### Search over strain along a shortest lattice vector under uniaxial stress for a chosen band gap of WS2 (single layer)

I want the strain along a shortest lattice vector under uniaxial stress at which WS2 (single layer) has a band gap of 2.139 eV, to within 0.007 eV. The runs are GFN1-xTB calculations in tblite. My calculations are restricted to -0.5, 0, +0.5 and +1 %, so the answer has to come from those runs.

At 0 % the first run gives 2.159 eV.

Too high. With a single run I cannot tell the direction, so I make a second run at +1 %, which gives 2.092 eV.

Drawing a straight line through the last two results, I expect the target near +0.30 %. I run the closest setting, +0.5 %, and get 2.125 eV.

Neither 0 % nor +0.5 % gets within the tolerance of the target, although 2.139 eV lies between their results and no setting lies between them. I record +0.5 % as closest, at 2.125 eV. By linear interpolation, 2.139 eV would be reached at about +0.29 %.